Among 11 crystals of space group C2/m I want to find one with a mean nearest-neighbour distance of 1.956 Å, within 0.040 Å. The mean nearest-neighbour distance is computed with PBE in GPAW 26.7.0 for one candidate after another.

The table below lists the mean atomic mass of each candidate, which is already known.

| candidate | mean atomic mass (u) |
|---|---|
| ZnPtSe2 | 105 |
| Pd3Bi2Se2 | 128 |
| ZrZnTl2S4 | 87 |
| Zr5HfN6 | 60 |
| TlAu3S2 | 143 |
| LaYRu4Sb4 | 112 |
| In2Au3Sn2 | 151 |
| Nb6C5 | 56 |
| V2MnO6 | 28 |
| Cd6SeS5 | 76 |
| InAuSb2 | 139 |

Earlier results for crystals of space group C2/m show that those with a higher mean atomic mass mostly have a larger mean nearest-neighbour distance. I use this to guide my choice. Starting with In2Au3Sn2, I get 2.864 Å. That is too high, so I turn to a crystal with a lower mean atomic mass: Nb6C5, at 56 u. It gives 2.145 Å. A straight line through the last two results puts the target at a mean atomic mass of about 31 u. Of the crystals left, V2MnO6 comes nearest, at 28 u, and it gives 1.759 Å. Let me sum up where the search stands after three runs. Judging by the results and the rule I followed, the mean atomic mass I need lies between 28 u and 56 u. No candidate left untried has a mean atomic mass in that window. The best I found was 2.145 Å, for Nb6C5.